Using Quantum ESPRESSO 7.5 with PBE, we determined which thickness of a film with (110) faces brings the minimum direct gap of CdS (zinc blende) to 1.639 eV, allowing a deviation of 0.030 eV. Runs are available at 4.2, 6.3, 8.4 and 10.5 Å and at no other settings.

We began at 6.3 Å, which yields 1.724 eV. This is too high, and since a single run does not indicate which direction to take, a second run was performed at 10.5 Å. It gives 1.528 eV. The target therefore lies between the results at 6.3 Å and 10.5 Å, so 8.4 Å, which lies between them, was tried next. It gives 1.639 eV. This meets the target within the tolerance, and the search is therefore complete.